Goal: among 8 crystals that contain indium, one with a minimum direct gap of 0.93 eV, within 0.01 eV. Candidates run one by one with HSE06 in PySCF 2.15.1. Structures were relaxed beforehand with r2SCAN. The candidates, with mean atomic mass as already known:

```
candidate          mean atomic mass (u)
AlGa2InSb4 (Pmm2)                 96.04
GaIn3N4 (Pm)                      58.78
GaIn3N4 (P3m1)                    58.78
GaIn3As2P2 (Pmm2)                 78.25
GaInP2 (P-4m2)                    61.62
Al2InSbAs2 (Imm2)                 73.40
InAgS2 (P-4m2)                    71.70
In4As3P (Amm2)                    89.38
```

For crystals that contain indium, earlier results link a higher mean atomic mass mostly to a smaller minimum direct gap, which guides the next choice. The first candidate, GaIn3As2P2, gives 0.75 eV. The value lies below the target, and a candidate with a lower mean atomic mass is taken: InAgS2 (71.70 u), which gives 0.93 eV. This crystal lies within tolerance of the target, and the search is complete.